Among 14 crystals of space group P-43m that contain antimony, one is sought whose volume per atom equals 30.85 Å³, to within 0.70 Å³. Candidates are calculated one after another with PET-MAD-S 1.6, using UPET. The following table lists the candidates together with their mean atomic mass, which is already known.

| candidate | mean atomic mass (u) |
|---|---|
| Mg3SbAsP4 | 43.72 |
| In4Sb3As | 112.44 |
| Al4SbP3 | 40.33 |
| Mg3Sb2P4 | 48.93 |
| Ga4Sb3P | 84.39 |
| Sc2Hg3Sb4 | 130.97 |
| Al3SbAs4 | 62.80 |
| Al4Sb3As | 68.52 |
| B4SbAs3 | 48.72 |
| In4SbP3 | 84.25 |
| In4Sb3P | 106.94 |
| Ga3InSb4 | 101.38 |
| AlGa3Sb4 | 90.40 |
| Ga3SbN4 | 48.37 |

For crystals of space group P-43m that contain antimony, the mean atomic mass and the volume per atom have been found to rise together in most cases, which informs the selection of the next candidate.

1. The first candidate is Mg3Sb2P4, and its volume per atom comes out at 25.03 Å³.
2. The value lies below the target. The next candidate is therefore In4SbP3, with a higher mean atomic mass of 84.25 u, and its calculation yields 27.83 Å³.
3. A linear estimate based on the last two calculations gives a mean atomic mass of approximately 122.35 u. The search continues with Sc2Hg3Sb4, whose mean atomic mass of 130.97 u is the nearest available, and obtains 32.36 Å³.
4. According to a straight line through the two most recent results, the target corresponds to a mean atomic mass of about 115.40 u. The candidate closest to this value is In4Sb3As, with 112.44 u, and it produces 33.23 Å³.
5. Against the expectation from the rule of thumb, In4Sb3As gives a value further from the target. The mean atomic mass is therefore not the sole factor, and the search proceeds. As the result is too high, Ga3InSb4 is chosen next, its mean atomic mass of 101.38 u being lower. It produces 30.44 Å³.

This crystal thus satisfies the condition of the search, which ends here.